# Selecting among crystals that contain yttrium by refractive index

The aim is to find which of 11 crystals that contain yttrium has a refractive index of 1.439, to within 0.050. The refractive index is calculated with PBE in VASP, one candidate at a time. Previous calculations give the band gap for each of the candidates. These values are set out in the table that follows.

| candidate | band gap (eV) |
|---|---|
| Y2GaInN4 (I-4m2) | 1.4 |
| YAuO2 (P6_3/mmc) | 2.8 |
| Y2Ti2O7 (Fd-3m) | 2.8 |
| YScO3 (P3m1) | 3.6 |
| YSc2F9 (P-3m1) | 6.4 |
| YAlN2 (R-3m) | 0.7 |
| YNbO4 (C2/c) | 3.7 |
| YHO2 (Pmn2_1) | 4.8 |
| YGaN2 (P-4m2) | 0.4 |
| LuYGaN3 (Imm2) | 1.2 |
| LaYScAlO6 (R3) | 4.5 |

For crystals that contain yttrium, previous results indicate that the band gap and the refractive index tend to move in opposite directions, a larger band gap mostly accompanying a lower refractive index. The next candidate is chosen with this in mind. First, LuYGaN3 is calculated, giving a refractive index of 3.080. Too high, so the search moves to a larger band gap. YHO2, at 4.8 eV, yields 1.899. A linear estimate based on the last two results puts the required band gap at about 6.2 eV. The nearest candidate left is YSc2F9, with 6.4 eV, and the calculation gives 1.458. This crystal matches the target within the tolerance and is the one sought.